Which of these 10 crystals that contain cadmium has a band gap of 3.6 eV, within 0.1 eV? I calculate the band gap one candidate at a time, with HSE06 in the unnamed code. Before computing the values, I relaxed the structures with r2SCAN.

The table gives the known mean atomic mass of every candidate.

```
candidate         mean atomic mass (u)
Al4CdAs4Se (R3m)                 59.90
CdTe (wurtzite)                 120.00
Cd3HgS4 (P3m1)                   83.26
CdCN2 (R-3m)                     38.11
Cd3TeS2 (P3m1)                   88.16
ZnCdO2 (P-4m2)                   52.45
ZnCdC2N4 (R-3m)                  32.23
MgCdSi2P4 (I-4)                  39.60
Cd2GeSnAs4 (I-4)                 89.48
Cd5Te4Se (R3m)                  115.14
```

Among crystals that contain cadmium, a higher mean atomic mass has mostly gone with a smaller band gap in earlier results. This guides my choice.

Starting with Cd5Te4Se: 1.2 eV.

Below target. The next choice is MgCdSi2P4, with a lower mean atomic mass of 39.60 u, giving 2.1 eV.

That is below the target. Next is ZnCdC2N4, with a lower mean atomic mass of 32.23 u. Result: 3.5 eV.

This crystal fits, which ends the search.